Target: an elastic constant C13 of 85.6 GPa, within 5.0 GPa. The candidates are 12 crystals that contain zirconium. We run SevenNet-l3i5+D3(BJ) calculations in SevenNet 0.13.0, one crystal after another. Earlier calculations cover the formation energy of each candidate. The values are collected in this table.

```
candidate     structure  formation energy (eV/atom)
ZrHfPb2O6           R3m                      −2.559
ZrPbBr6            P312                      −1.427
ZrHfGe2O8           I-4                      −2.636
Zr2BrN2Cl           R3m                      −1.846
Zr2GeO6           P-3m1                      −2.588
ZrZnO3              R3c                      −2.538
Zr4HfO10         I4/mmm                      −3.395
CeZrS2O2            R3m                      −2.522
ZrSi4C5             R3m                      −0.133
ScZrTiTaO8          I-4                      −3.159
BaZrO3           I4/mcm                      −3.320
Ba2Zr2Ti3O12        R-3                      −3.135
```

In earlier results for crystals that contain zirconium, candidates whose formation energy is higher mostly have an elastic constant C13 that is lower. We rely on this when choosing.

The first candidate is Zr2GeO6. Its elastic constant C13 comes out as 210.8 GPa. The result is above the target. The next candidate should have a higher formation energy. We take ZrPbBr6, whose formation energy is −1.427 eV/atom, and get 4.3 GPa. Drawing a straight line through the last two results gives a formation energy of about −1.884 eV/atom. We pick Zr2BrN2Cl, whose formation energy of −1.846 eV/atom is closest. It gives 19.9 GPa. The result is below the target. The next candidate should have a lower formation energy. We take ZrHfPb2O6, whose formation energy is −2.559 eV/atom, and get 84.0 GPa. The result is close enough to the target. So this crystal is the one we wanted.